**The pressure that gives CaIrS2O (Cmcm) a chosen lattice parameter b**

At what pressure does CaIrS2O (Cmcm) have a lattice parameter b of 11.41 Å, within 0.04 Å? PBE runs in VASP are used to find out. At 0, 2.5, 5, 7.5 and 10 GPa a run is possible, and at no other setting.

A first calculation at 7.5 GPa returns 10.83 Å.

Because pressure usually shortens the lattice parameters, a value that is too low calls for a move toward 5 GPa. There the result is 10.99 Å.

The last two results, joined by a straight line, point to about -1.6 GPa. At 0 GPa, the closest setting, the value is 11.39 Å.

This lies within the tolerance. Done in three runs.